**Which biaxial strain in the (001) plane gives SiGeO4 (Cmmm) the volume per atom I want**

The question here is which biaxial strain in the (001) plane gives SiGeO4 (Cmmm) a volume per atom of 8.369 Å³, within 0.040 Å³. I calculated it with WC in GPAW. I have -3, -1.5, 0, +1.5 and +3 % to choose from when setting up runs, and nothing in between.

The first run, at 0 %, gives 8.696 Å³. The result so far is too high. Since stretching a crystal usually gives it more volume, I moved to -1.5 %, which gives 8.516 Å³. Drawing a straight line through the last two results puts the target near -2.7 %. So next is -3 %, giving 8.345 Å³. That is close enough to 8.369 Å³, so I ended the search here.